Which biaxial strain in the (001) plane brings the volume per atom of Al2GaIn2Sb5 (Cm) to 31.0 Å³, give or take 0.1 Å³? The calculations below, done with PET-MAD-S 1.6 in UPET 0.3.1, settle it. Keep in mind that calculations could only be done for -4.5, -3, -1.5 and 0 %.

The first run, at −4.5 %, gives 29.9 Å³. Here the physics helps: stretching a crystal usually gives it more volume. With the current value too low, the search moves to −3 %, giving 30.4 Å³. Drawing a straight line through the last two points puts the target near −1.2 %. At −1.5 %, the closest setting available, the result is 31.0 Å³. That matches 31.0 Å³ within tolerance, so the search is done.